Adjustment of the strain along [001] under uniaxial stress for a chosen band gap of SnSiO4 (I4_1md)

The question here is at which strain along [001] under uniaxial stress the band gap of SnSiO4 (I4_1md) reaches 1.81 eV, within 0.01 eV. I answered it with PBE+D3(BJ) calculations in SIESTA. I took the structures from an earlier relaxation with PBE. Only a fixed set of settings could be run, namely -0.5, 0, +0.5 and +1 %.

The starting point was 0 %, where the value came out as 1.93 eV. The value was too high. Since one run alone does not indicate the direction, a second run followed at -0.5 %, giving 1.98 eV. According to a linear estimate, the target lies at about +1.20 %. The run at +1 %, as close to this as the settings allow, gave 1.81 eV. Since this value lies within the tolerance, no further runs were needed, and the search took three runs in total.